The aim is to find the pressure at which the density of NaIn2AgS4 (C2/m) reaches 5.10 g/cm³, within 0.01 g/cm³. Calculations with PET-MAD-S 1.6+D3(BJ) in UPET are used to answer this. Calculations are available only at 0, 1, 2 and 3 GPa, so the question can be answered only for these settings.

The first run, at 1 GPa, gives 5.08 g/cm³.

Given that pressure raises the density, and that the present value is too low, the setting 3 GPa follows. Its result is 5.22 g/cm³.

The target lies between the results at 1 GPa and 3 GPa, so the next run is made at 2 GPa, between the two. It gives 5.15 g/cm³.

The target 5.10 g/cm³ falls between the results for 1 GPa and 2 GPa, which are adjacent settings. Both miss the tolerance. Closest: 1 GPa, at 5.08 g/cm³. A straight line between the two results crosses the target near 1.3 GPa.